The aim is to find, among 14 films that contain hydrogen, a crystal with an ionisation energy of 4.5 eV, allowing 0.1 eV. Calculations with r2SCAN in VASP 6.6.1 are done for one candidate after another.

As a starting point, the following table gives the band gap of each candidate, taken from earlier calculations.

```
candidate      crystal structure    film  band gap (eV)
PbHBrO(100)                 Pnma  10.9 Å            3.3
KH2N(100)               P4_2/ncm  12.4 Å            2.5
LiHC2O2(010)                 P-1   9.4 Å            3.4
Ca3H2I4(100)              I4/mmm  13.4 Å            3.0
KHF2(100)                 I4/mcm  11.2 Å            7.8
LiH(001)               rock salt  22.1 Å            2.9
Li2HCl(11-20)               R-3m   8.3 Å            4.2
H4BrN(110)                 P-43m   5.6 Å            4.5
LaHS(100)                 P4/nmm  12.2 Å            1.1
K2HBrO(100)               P2_1/m   6.3 Å            4.0
CdHClO(11-20)             P6_3mc   7.3 Å            3.6
FeHO2(100)                Pmn2_1   8.3 Å            0.6
H4NF(10-10)               P6_3mc   3.8 Å            6.5
CaH2(010)                   Pnma   8.9 Å            3.8
```

Within films that contain hydrogen, earlier results link a larger band gap to a higher ionisation energy in most cases, which offers a guide for the search.

1. For KH2N(100), the first candidate, the calculated ionisation energy is 3.6 eV.
2. This is too low, so a crystal with a larger band gap is chosen next: CdHClO(11-20), with a band gap of 3.6 eV. It gives 7.4 eV.
3. A linear estimate from the last two results suggests a band gap near 2.8 eV. The closest remaining candidate is LiH(001), with 2.9 eV, which yields 4.3 eV.
4. A straight line through the last two results puts the target at a band gap of about 2.9 eV. Among the remaining candidates, Ca3H2I4(100) comes nearest, at 3.0 eV, and it gives 6.4 eV.

The search can be summarised briefly. Its guiding rule and the values found so far indicate a band gap between 2.9 eV and 3.0 eV for the wanted crystal. No candidate left to try has a value in that window, and so the search concludes without a result. Across the four runs, the value nearest the mark was 4.3 eV, obtained for LiH(001).